The task in this exercise is to find the strain along [001] under uniaxial stress that brings the minimum direct gap of Ta2O5 (Cmmm) to 2.5 eV, to within 0.1 eV, using BLYP as implemented in VASP. The crystal structures used here had previously been relaxed with PBE. Calculations are available only at the following settings: 0, +1.5, +3 and +4.5 %.

The first run, at 0 %, gives 2.8 eV. Here the first result is too high, and it came from an extreme setting. That leaves settings on one side only. Taking +1.5 % next, we obtain 2.7 eV. From a linear estimate based on the last two results, the target lies near +4.5 %. At +4.5 %, the closest setting, the result is 2.3 eV. Next, a straight line through the two latest points suggests about +3.0 %. The nearest available choice, +3 %, yields 2.5 eV. With 2.5 eV at +3 %, the target is met. In total, four runs were needed.

Below, the runs just described are set out in the order they were performed.

| strain (%) | minimum direct gap (eV) |
|---|---|
| 0 | 2.8 |
| 1.5 | 2.7 |
| 4.5 | 2.3 |
| 3 | 2.5 |